Identifying a crystal with a target minimum direct gap among crystals of three elements

The task was to identify which of 12 crystals of three elements has a minimum direct gap of 1.1 eV within 0.1 eV. The minimum direct gap was computed successively for individual candidates with r2SCAN in GPAW.

Earlier calculations provide the formation energy for all candidates, as summarised below.

```
candidate  structure  formation energy (eV/atom)
Sn2SO5          C2/m                       -1.39
NaRhO2          R-3m                       -1.29
ScNbO4         P-4m2                       -3.25
GaIn3S6           R3                       -0.73
MgZrO3          P4mm                       -3.04
LiInSe2       Pna2_1                       -1.05
BaSnF6          P2/m                       -2.97
TaNbO5          Cmcm                       -2.83
Ca3AsCl3       Pm-3m                       -2.31
Cd2SeS        Pmn2_1                       -0.78
SrBi2S6        P-31m                       -0.42
LuNbO4         P-4m2                       -3.23
```

Earlier results for crystals of three elements show that those with a higher formation energy mostly have a smaller minimum direct gap. This trend was used to guide the choice among the candidates. The first candidate, MgZrO3, gives a minimum direct gap of 3.3 eV. The value lies above the target. The next candidate, SrBi2S6, has a higher formation energy of -0.42 eV/atom and gives 0.4 eV. Fitting a straight line to the last two points, the target corresponds to a formation energy near -1.05 eV/atom. LiInSe2, at -1.05 eV/atom, is the nearest candidate left and yields 2.2 eV. A straight line through the two most recent results meets the target at a formation energy near -0.67 eV/atom. The nearest remaining candidate, GaIn3S6 with -0.73 eV/atom, gives 1.1 eV. This agrees with the target of 1.1 eV within the tolerance, so this crystal is the one sought, identified after four runs.